Goal for GeSn3O8 (Cmmm): find the strain along [001] under uniaxial stress at which its band gap reaches 1.396 eV, within 0.010 eV. We calculate this with rSCAN in VASP 6.6.1. Before these calculations, all structures had been relaxed with PBE. The available settings are limited to -3, -2, -1 and 0 %, and the answer must be sought among these.

We started at 0 % and got 1.237 eV. First run was at the edge of the available settings, and the value fell short. That leaves only settings on one side to try. Running −1 % next: 1.318 eV.

Going by a linear estimate, about −2.0 %. The nearest setting is −2 %, giving 1.399 eV. This falls within the tolerance of the target, and the search ends after three runs.